Tuning the mean nearest-neighbour distance of CuW (P4/mmm) by biaxial strain in the (001) plane

To find out which biaxial strain in the (001) plane brought the mean nearest-neighbour distance of CuW (P4/mmm) to 2.56 Å (within 0.01 Å), I did a series of calculations in VASP 6.6.1 with PBEsol. I was limited to runs at -3, -2, -1 and 0 %, so no intermediate settings were tried.

My first run was at −3 %. It gave 2.54 Å. The result so far was too low, and stretching a crystal usually moves its atoms apart. That pointed to −2 % as the next setting, which gave 2.57 Å. That was within the tolerance of the target, so the search stopped there. Between the runs, an interpolation put the exact value of 2.56 Å at around −2.33 %.